**Which of the crystals of space group F-43m has the wanted formation energy**

Among 10 crystals of space group F-43m, we look for a formation energy of -1.292 eV/atom, within 0.090 eV/atom. Calculations with PBE in VASP test the candidates one after another. The table lists the known mean atomic mass of each candidate:

```
candidate   mean atomic mass (u)
Ni4SiGeO8                     33
Mg4SiSnO8                     27
MnCoNiPb                      95
BaSrDyTaO6                    66
Cd2SeS                        84
MgGa2N2F2                     33
MnCoNiGe                      61
MnCoNiSn                      73
YMgAuSn                      107
Nd4InFe                      125
```

We can use a trend here. Earlier results for crystals of space group F-43m show that the formation energy is mostly higher where the mean atomic mass is higher. This points to the next candidate.

The first candidate is MnCoNiPb. Its formation energy comes out at 0.209 eV/atom.

That is too high. So a crystal with a lower mean atomic mass comes next: MnCoNiGe, whose mean atomic mass is 61 u. It gives -0.206 eV/atom.

Above target, so the search turns to a lower mean atomic mass. Mg4SiSnO8 has 27 u and gives -2.486 eV/atom.

That is too low. So a crystal with a higher mean atomic mass comes next: Ni4SiGeO8, whose mean atomic mass is 33 u. It gives -1.315 eV/atom.

Close enough. This is the crystal with a result near -1.292 eV/atom, and no more candidates are needed.